This workflow looks for the biaxial strain in the (10-10) plane that brings the Fermi velocity of Ga2TeS (R-3m) to 8.15 ×10⁵ m/s, allowing a deviation of 0.02 ×10⁵ m/s, and answers the question with LDA calculations in GPAW. Structural relaxation was carried out earlier with r2SCAN, and the relaxed structures served as input for these calculations. No runs can be made between the listed settings, which are -1, -0.5, 0, +0.5 and +1 %.

The first run, at −1 %, gives 8.49 ×10⁵ m/s.

With the starting setting at the edge of what is available and its result above the target, the search can only proceed in one direction. It moves to −0.5 %, where the calculation returns 8.34 ×10⁵ m/s.

A straight line through the last two runs reaches the target at about +0.13 %. The nearest available setting is 0 %, which gives 8.30 ×10⁵ m/s.

Since the last change helped but fell short, the setting is pushed further to +1 %. The result there is 8.14 ×10⁵ m/s.

With this, the target of 8.15 ×10⁵ m/s is met within the tolerance, and no further runs are needed.

If the results are interpolated, exactly 8.15 ×10⁵ m/s corresponds to a setting of about +0.938 %.